One at a time, candidates from 8 crystals that contain scandium are calculated with PET-OMAD-S in UPET 0.3.1 until one shows a volume per atom of 15.56 Å³, within 0.20 Å³.

The mean atomic mass of each candidate is already known and is listed below.

```json
[
  {"candidate": "Sc3AlIr4 (Im-3m)", "mean atomic mass (u)": 116.3},
  {"candidate": "Sc3GaIn3N7 (R3m)", "mean atomic mass (u)": 46.2},
  {"candidate": "Sc3AlN4 (R-3m)", "mean atomic mass (u)": 27.2},
  {"candidate": "YSc4N5 (C2/m)", "mean atomic mass (u)": 33.9},
  {"candidate": "Sc3Ga2InN6 (C2/m)", "mean atomic mass (u)": 39.4},
  {"candidate": "ScZnInC2 (P-4m2)", "mean atomic mass (u)": 49.8},
  {"candidate": "ScInB2N4 (P3m1)", "mean atomic mass (u)": 29.7},
  {"candidate": "Sc3Ga2InN6 (Cm)", "mean atomic mass (u)": 39.4}
]
```

Earlier results for crystals that contain scandium show that those with a higher mean atomic mass mostly have a larger volume per atom. This relation guides the choice among the candidates.

For ScInB2N4, the first candidate, the calculated volume per atom is 10.24 Å³. This is too low, so a crystal with a higher mean atomic mass comes next: Sc3AlIr4, with a mean atomic mass of 116.3 u. It gives 15.43 Å³. With this result the search is complete after two runs, and this crystal is the one sought.